# Finding the pressure that gives NbMoSeS3 (P3m1) a desired lattice parameter c

For NbMoSeS3 (P3m1), the pressure is sought at which its lattice parameter c comes to 23.503 Å, within 0.060 Å, by means of PBE+D3(BJ) calculations performed with GPAW. Calculations are available only at 0, 1.5, 3 and 6 GPa, so the answer can be given only in terms of these settings.

Starting at 0 GPa, the first run returns 24.197 Å. The value obtained so far is too high, and since pressure usually shortens the lattice parameters, the next run was placed at 3 GPa, which gave 23.483 Å. This lies within the tolerance of the target, and the search therefore ends here.